Screening of crystals of four elements for band gap

This memo describes a search among 11 crystals of four elements for one with a band gap of 3.628 eV, within 0.200 eV. Candidates are calculated one by one with MS2 in VASP 6.6.1. The candidates and their formation energy, as obtained in earlier calculations, are listed in the table below.

```
candidate           formation energy (eV/atom)
CaSn2PbO6 (P4/mmm)                     -1.9481
K2SrSb2O7 (I4/mmm)                     -2.0178
HfTiCN (P4/mmm)                        -1.4349
Ca2SnPI3 (P4/mmm)                      -1.1054
CaZr2PbO6 (I-42m)                      -3.0347
Sr2TaAlO6 (Fm-3m)                      -3.2598
K2SrTa2O7 (I4/mmm)                     -2.8742
MgMnTeSe (Pmm2)                        -0.7886
Al2B2PN3 (Pmm2)                        -0.6668
TiNbPb2O6 (Pmm2)                       -2.2569
BaCaZr2O6 (I-42m)                      -3.4572
```

Within crystals of four elements, earlier results show a smaller band gap for most of those with a higher formation energy. This serves as a guide in choosing among the candidates.

The search begins with K2SrSb2O7. Its band gap is calculated as 0.926 eV. Since the result falls short of the target, the next candidate should have a lower formation energy. This is BaCaZr2O6 (-3.4572 eV/atom), which gives 4.030 eV. A straight line through the last two results puts the target at a formation energy of about -3.2708 eV/atom. Of the remaining candidates, Sr2TaAlO6 comes nearest (-3.2598 eV/atom), and it gives 3.834 eV. A linear estimate from the last two results places the target near a formation energy of -3.0523 eV/atom. The closest remaining candidate is CaZr2PbO6, at -3.0347 eV/atom. Its result is 3.392 eV. After four runs, no untried candidate lies within the expected range of formation energy, which runs from -3.2598 eV/atom to -3.0347 eV/atom. The nearest value recorded was 3.834 eV, for Sr2TaAlO6. The search therefore ends here without a result.